**Tuning the density of SrTiMnSe4 (Imma) by biaxial strain in the (001) plane**

My aim in this section is to find the biaxial strain in the (001) plane at which SrTiMnSe4 (Imma) attains a density of 4.489 g/cm³, to within 0.010 g/cm³. The calculations were done with PET-OMat-S, using UPET. The available data are limited to the settings -3, -1.5, 0, +1.5 and +3 %.

A first calculation at 0 % yields 4.548 g/cm³. The value so far is too high. Since stretching a crystal usually lowers its density, I move to +1.5 %, which gives 4.485 g/cm³. With this result inside the tolerance, no further runs are needed. The search took two runs. An interpolation between the runs puts the setting for exactly 4.489 g/cm³ at roughly +1.40 %.